This search asks at which strain along [110] under uniaxial stress SiO2 (P4_12_12) reaches a volume per atom of 15.3 Å³, within 0.1 Å³. VASP with PBEsol supplies the values. Only the settings -1, 0, +1 and +2 % are available for a run, and the search stays within them.

A first run at 0 % returns 14.9 Å³. The current result is too low. Since stretching a crystal usually gives it more volume, the next run moves to +1 %, which gives 15.1 Å³.

The last two runs, joined by a straight line, point to about +2.0 %. At +2 %, the nearest available setting, we find 15.3 Å³. The result falls within the tolerance, which completes the search.